This section finds the biaxial strain in the (0001) plane at which K2TaNbO6 (R3m) has a mean nearest-neighbour distance of 2.1074 Å, within 0.0030 Å. The runs use PET-OMAD-S in UPET. Runs are available only at 0, +1.5, +3 and +4.5 %.

A first run is made at +1.5 %. The result is 2.0997 Å. The result is too low, but one run cannot show which way to move. A second run at 0 % gives 2.1129 Å. The settings 0 % and +1.5 % are neighbours. The target of 2.1074 Å lies between their results. Neither result is within the tolerance. The closest is 0 %, with 2.1129 Å. A straight line between the two results reaches the target at about +0.6 %.